Here's the question. At what share of Mg replaced by Zn does the electronic permittivity of MgO (rock salt) reach 3.7, within 0.1? We answer it with PBEsol calculations in VASP 6.6.1. We can't pick any setting we like. We can run at 0, 25, 50, 75 and 100 %, and only there.

First run: 100 %. Result: 5.4. The first run used the extreme setting. Its value came out too high. That leaves one direction. We try 50 % and get 4.3.

The straight line through the last two results reaches the target near 23 %. So next is 25 %, the closest we have. That gives 3.7. Close enough to 3.7. We can stop.

This table collects the runs we just went through, in order.

| share replaced (%) | electronic relative permittivity |
|---|---|
| 100 | 5.4 |
| 50 | 4.3 |
| 25 | 3.7 |